The question addressed here is which strain along [100] under uniaxial stress yields a transverse strain of -0.322 % for SiGe2Sn3N8 (Pm), within 0.040 %. It is answered by SevenNet-l3i5 calculations in SevenNet. The set of settings for which runs are possible is limited to -1.5, -0.75, +0.75 and +1.5 %.

At +0.75 %, a value of -0.176 % is obtained. It is known that a crystal that is stretched in one direction usually shrinks across it. With the value so far too high, +1.5 % was therefore calculated next, giving -0.348 %. Since the deviation from -0.322 % is within the tolerance, this setting was accepted and the search was terminated after two runs. Interpolating between the results, a value of exactly -0.322 % corresponds to a setting of approximately +1.387 %.